I look among 8 crystals that contain magnesium for one with an effective electron mass of 0.246 mₑ, within 0.009 mₑ. Each candidate is calculated separately with r2SCAN+D3(BJ) in VASP. I took crystal structures that had already been relaxed with r2SCAN. From earlier calculations I already know the band gap of every candidate:

\begin{tabular}{lrr}
\hline
candidate & structure & band gap (eV) \\
\hline
MgAlInO4 & Imma & 3.381 \\
MgZn2CdO4 & Pm & 1.194 \\
MgZnGa2In2O8 & Pm & 2.160 \\
MgZn4O5 & R-3m & 2.039 \\
Mg2GeSnO6 & Cc & 2.700 \\
MgSnAsP & I2\_12\_12\_1 & 1.358 \\
MgGeN2 & R3m & 0.663 \\
Mg2GeO4 & P-3m1 & 4.275 \\
\hline
\end{tabular}

In earlier results for crystals that contain magnesium, the band gap and the effective electron mass mostly rise together: a larger band gap usually means a larger effective electron mass. I let this guide the search.

I begin the search with Mg2GeSnO6 and obtain 0.386 mₑ. Too high. The next candidate should have a smaller band gap, so I pick MgZn2CdO4 (1.194 eV), which gives 0.217 mₑ. By a straight line through the two latest results, the target should lie at a band gap near 1.452 eV. The remaining crystal closest to this is MgSnAsP (1.358 eV). Its result is 0.126 mₑ. The rule of thumb fails for MgSnAsP, whose result moved away from the target. Clearly band gap does not decide everything. I continue. Since the value is too low, I move to MgZnGa2In2O8, whose band gap is larger at 2.160 eV. The result is 0.247 mₑ. This is the crystal I was after, which ends the search.